Which of 10 crystals of space group P4/nmm has a Debye temperature of 514 K, within 10 K? To answer this, we calculated the Debye temperature of the candidates one at a time, with PET-MAD-S 1.6 in UPET. The mean nearest-neighbour distance of each candidate is known from earlier calculations and is listed in the table below.

```
candidate	mean nearest-neighbour distance (Å)
SrCaO2	2.4011
NaMgAs	2.7695
NaMgSb	2.9808
ScInN2	2.2374
YInN2	2.2782
BaZnPdSb2	2.9177
NaMgBi	3.0538
ZrAg	2.9088
NaMgP	2.6926
ThBrN	2.6748
```

Among crystals of space group P4/nmm, a larger mean nearest-neighbour distance has generally gone together with a lower Debye temperature in earlier results, so the search was steered accordingly. Our starting point was YInN2, for which the calculation gave 533 K. That was higher than wanted, so the search continued with SrCaO2, which has a larger mean nearest-neighbour distance at 2.4011 Å. Its result was 518 K. That matches the target of 514 K, and the search was complete.